PBE calculations in VASP 6.6.1 locate the biaxial strain in the (110) plane that gives TiN (rock salt) a maximum zone-centre phonon frequency without LO shift of 529.54 cm⁻¹, within 3.00 cm⁻¹. We can run calculations only at -1.5, -0.75, 0, +0.75 and +1.5 %.

At 0 %, the first run yields 505.36 cm⁻¹. That is too low, and one run does not show which way to go, so the second run uses +0.75 %. It gives 501.12 cm⁻¹. The direction is wrong. A run on the other side, at -1.5 %, yields 551.31 cm⁻¹. From the last two runs, a linear estimate gives about -0.52 %. The closest setting is -0.75 %, and it gives 527.99 cm⁻¹. This lies within the tolerance around the target of 529.54 cm⁻¹, so the search stops after four runs.